# Finding the biaxial strain in the (0001) plane that gives MoTeSe (P-6m2) a chosen maximum zone-centre phonon frequency without LO shift

The question is which biaxial strain in the (0001) plane brings the maximum zone-centre phonon frequency without LO shift of MoTeSe (P-6m2) to 331.9 cm⁻¹, within 0.8 cm⁻¹. Runs with LDA in SIESTA are used to find it. Runs could be carried out at -2, -1, 0, +1 and +2 % and at no other setting.

At -1 %, the result is 339.6 cm⁻¹. The result lies above the target. To find the direction, a second run follows at +1 %, giving 331.8 cm⁻¹. The result meets the target of 331.9 cm⁻¹ within the tolerance. No further run is needed, and the search ends after two runs.